## Finding the strain along [100] under uniaxial stress that gives AlH3 (Pnnm) the wanted volume per atom

The aim here is to find the strain along [100] under uniaxial stress at which AlH3 (Pnnm) has a volume per atom of 9.63 Å³, to within 0.01 Å³, using PBEsol in VASP. We can run calculations at -1, 0, +1 and +2 %, and at no other settings.

At 0 %, the starting point, the result is 9.53 Å³. It is well established that stretching a crystal usually gives it more volume. With the current value too low, the sensible next choice is +1 %, and it yields 9.58 Å³. A straight line through the last two runs reaches the target at about +2.0 %. The nearest available setting is +2 %, which gives 9.63 Å³. Since this lies within the tolerance, no further runs are needed.